**Tuning the density of NaLiTaNbO6 (R3) by biaxial strain in the (0001) plane**

Using UPET with PET-OMat-S, I determine at which biaxial strain in the (0001) plane the density of NaLiTaNbO6 (R3) is 5.543 g/cm³, to within 0.009 g/cm³. The protocol allows runs at -0.75, 0, +0.75 and +1.5 % and at no other settings.

I start at −0.75 %. The result is 5.663 g/cm³. The last run left the value too high. Given that stretching a crystal usually lowers its density, the next setting should be 0 %. With it I get 5.600 g/cm³. A straight line through the last two runs reaches the target at about +0.68 %. The nearest available setting is +0.75 %, which gives 5.539 g/cm³. That meets the target of 5.543 g/cm³ within the tolerance, and the search ends after three runs.